Effect of number of layers on the minimum direct gap of CdCl2 (R-3m)

At which number of layers does the minimum direct gap of CdCl2 (R-3m) reach 4.928 eV, within 0.020 eV? Calculations with HSE06@PBE in GPAW answer this. The structures used here come from an earlier relaxation with PBE+D3(BJ). Values are available at 1, 2, 3 and 4 layers. Other settings have no entries.

We start at 2 layers. This gives 5.065 eV. Too high. A single run gives no direction, so we try 1 layer. The result is 5.279 eV. Wrong direction. A run at 3 layers, on the other side, gives 4.979 eV. The last step went the right way but not far enough. The next run is at 4 layers, further on. It gives 4.935 eV. This is close enough to 4.928 eV. The search is complete.

Each run described above appears in the table below, in order.

\begin{tabular}{lr}
\hline
layers & minimum direct gap (eV) \\
\hline
2 & 5.065 \\
1 & 5.279 \\
3 & 4.979 \\
4 & 4.935 \\
\hline
\end{tabular}